## Screening crystals of space group P4/mmm that contain tungsten by density of states near the Fermi level

This page tracks a search among 9 crystals of space group P4/mmm that contain tungsten. The goal is a density of states near the Fermi level of 0.61 states/eV per atom, give or take 0.02 states/eV per atom. Candidates are calculated one by one with PBEsol in SIESTA 5.4.2. Structure relaxation was done separately, with r2SCAN. The table below gives the known mean atomic mass of each candidate.

```
candidate	mean atomic mass (u)
TaCu6W	93.3
Nb5Co4W	88.4
TiRu2W	108.5
TaRu6W	121.4
TaCo6W	89.8
Ta4WMo5	138.7
CuPt2W	159.4
TaRh6W	122.8
WMoS6	59.0
```

In earlier results for crystals of space group P4/mmm that contain tungsten, candidates whose mean atomic mass is higher mostly have a density of states near the Fermi level that is lower. We rely on this when choosing.

First up is Ta4WMo5, with a density of states near the Fermi level of 0.54 states/eV per atom. Too low. We move to a lower mean atomic mass and try TaRh6W (122.8 u). The result is 0.60 states/eV per atom. This crystal meets the target of 0.61 states/eV per atom within the tolerance. We stop here, after two runs.